At which biaxial strain in the (001) plane does the mean nearest-neighbour distance of HfWSi2O8 (Imm2) come to 1.8248 Å, give or take 0.0007 Å? We answer this with PET-OMat-S runs in UPET. The available settings are limited to -1, 0, +1 and +2 %, and the answer must be sought among these.

The first run, at 0 %, gives 1.8191 Å. +1 % is the next setting to try, since the current value is too low and stretching a crystal usually moves its atoms apart. It comes out at 1.8231 Å. The last step went the right way but not far enough, so we went on to +2 %. It gives 1.8268 Å. The target of 1.8248 Å falls between the results for +1 % and +2 %, two neighbouring settings, but neither is within the tolerance. The closest is +1 %, at 1.8231 Å. A straight line between the two results reaches 1.8248 Å at about +1.5 %.